**Search for the biaxial strain in the (001) plane at which AgHgSI (Pmma) reaches a given minimum direct gap**

Goal: a minimum direct gap of 1.18 eV for AgHgSI (Pmma), within 0.01 eV, by varying the biaxial strain in the (001) plane. All runs use LDA in VASP 6.6.1. The structures were relaxed beforehand with r2SCAN. Calculations can be run at 0, +0.8, +1.6 and +2.4 % and at no other settings.

Run 1 at 0 %: 1.12 eV. The first run was made at an end of the range, and its value falls short of the target. This leaves settings on one side only, and +1.6 %, run next, gives 1.18 eV. This meets the target 1.18 eV within the tolerance. The search ends here, after two runs.